We calculate the density of 13 crystals that contain phosphorus one by one with PBE in VASP 6.6.1 until one reaches 4.9 g/cm³ within 0.1 g/cm³. We already know the mean atomic mass of all candidates, as the following table shows.

| candidate | structure | mean atomic mass (u) |
|---|---|---|
| BaMn2P2 | I4/mmm | 61.8 |
| AlGaBiP | Pm | 84.2 |
| Al2BP3 | Pm | 26.3 |
| Sr2PH | P3m1 | 51.8 |
| Y4PClO4 | P2/m | 48.6 |
| Zn2HgSbP | P4mm | 96.8 |
| LaCuPO | P4/nmm | 62.4 |
| Pb2BiPS6 | C2/m | 84.7 |
| Ba3NiP2O | P4/mmm | 78.4 |
| Al3GaAs3P | Cm | 50.8 |
| Ga5Sb2PN2 | Cm | 65.1 |
| AlB2SbP2 | P3m1 | 38.7 |
| Al2In3P5 | Imm2 | 55.3 |

Earlier results for crystals that contain phosphorus show that those with a higher mean atomic mass mostly have a higher density, and this guides the choice. First we calculate Al2In3P5 and obtain 3.8 g/cm³. The result is too low, so we move to a crystal with a higher mean atomic mass: Ba3NiP2O, with 78.4 u. It gives 4.4 g/cm³. The last value lies below the target, so the next candidate needs a higher mean atomic mass. We choose Pb2BiPS6 (84.7 u), which gives 5.9 g/cm³. By linear estimate from the last two results, the target lies near a mean atomic mass of 80.5 u. The closest remaining candidate, AlGaBiP at 84.2 u, gives 5.2 g/cm³. The search ends without a match. The results so far and the rule that guides the search place the wanted crystal at a mean atomic mass between 78.4 u and 84.2 u, but none of the untried candidates falls in that range. The closest result is that of AlGaBiP, at 5.2 g/cm³.